This search looks for the biaxial strain in the (001) plane that gives InAs (zinc blende) a volume per atom of 28.377 Å³, within 0.040 Å³. Each run is a calculation with SevenNet-l3i5+D3(BJ) in SevenNet 0.13.0. The calculations could be run only at -3, -2, -1 and 0 %.

The first run, at -2 %, gives 28.139 Å³.

The value stands too low at this point. Because stretching a crystal usually gives it more volume, the right move is clear. The search goes to -1 %. There it finds 28.389 Å³.

It lies within the tolerance of the target. No further run is needed.